We look for a minimum direct gap of 0.99 eV, within 0.10 eV, among 11 crystals that contain sulfur. The minimum direct gap is calculated with PBE+D3 in ABINIT, one candidate at a time. The geometry of each crystal was relaxed earlier, using PBE+D3(BJ). The table below gives the known mean atomic mass of each candidate.

| candidate | mean atomic mass (u) |
|---|---|
| SnS2 (CdI2 type) | 60.94 |
| Ga3InSe2S2 (P3m1) | 68.26 |
| Sn2Se3S (P3m1) | 84.40 |
| GaS (P6_3mc) | 50.89 |
| Zn3Bi2S2Cl8 (C2/m) | 64.12 |
| In4TeSe2S (P3m1) | 97.11 |
| Ga4TeSe2S (P3m1) | 74.56 |
| GaInSeS (P-3m1) | 73.89 |
| Cd3Bi2S2Cl8 (C2/m) | 73.53 |
| BiSbS3 (R3m) | 85.38 |
| SnSeS (P3m1) | 76.58 |

Earlier results for crystals that contain sulfur show that those with a higher mean atomic mass mostly have a smaller minimum direct gap. We use this to guide the choice.

The first candidate is GaInSeS. Its minimum direct gap comes out as 0.64 eV. This is too low, so we go to a crystal with a lower mean atomic mass. That is Ga3InSe2S2, with 68.26 u. Its result is 0.92 eV. So the search ends here, after two runs. This is the crystal we wanted.